The task is to find a crystal with a net spin moment per atom of 2.09 μB, within 0.08 μB. There are 13 crystals of space group Cmmm to choose from. We calculate them one by one with PBE in GPAW. The density of states near the Fermi level of every candidate is known from earlier calculations. Here they are.

```
candidate  DOS within 0.2 eV of the Fermi level (states/eV per atom)
TaVO4                                                           0.50
Fe2NiPt                                                         0.63
TiRuO4                                                          0.56
Fe3Pd                                                           0.83
HfVO4                                                           0.52
Fe4Co3Ni                                                        1.00
Fe4PdPt3                                                        0.66
TaNiO4                                                          0.31
ZnFe2B2                                                         0.38
CoNiPd2                                                         1.43
Co2PdPt                                                         1.18
CsKFe4As4                                                       0.80
GaFe2B2                                                         0.35
```

We choose the next candidate with a rule from earlier results. For crystals of space group Cmmm, the net spin moment per atom is mostly larger when the density of states near the Fermi level is higher.

Our first choice is Fe4PdPt3. The calculated net spin moment per atom is 1.65 μB. The result is too low. A crystal with a higher density of states near the Fermi level should help. We choose Fe3Pd, at 0.83 states/eV per atom, and get 2.08 μB. The result is close enough to 2.09 μB, and the search stops here.